Runs with GFN1-xTB in tblite are used to find the biaxial strain in the (001) plane at which Co2Ni2Si3Ge (Pm) reaches a mean nearest-neighbour distance of 2.3425 Å. A deviation of up to 0.0008 Å is accepted. Calculations are available only at 0, +0.8, +1.6 and +2.4 %.

At +2.4 %, the first run gives 2.3509 Å. A result that is too high calls for a change of setting. The change is chosen because stretching a crystal usually moves its atoms apart. +1.6 % is taken next. It yields 2.3481 Å. By a straight line through the last two results, the target lies at about 0.00 %. Of the available settings, 0 % is nearest. It yields 2.3403 Å. A linear estimate from the last two runs puts the target near +0.45 %. The closest setting that can be used is +0.8 %. The run there gives 2.3444 Å. The target is 2.3425 Å. It lies between the results of 0 % and +0.8 %, which are next to each other. Neither is close enough. The best available setting is +0.8 %, giving 2.3444 Å. Interpolating between the two gives about +0.43 %.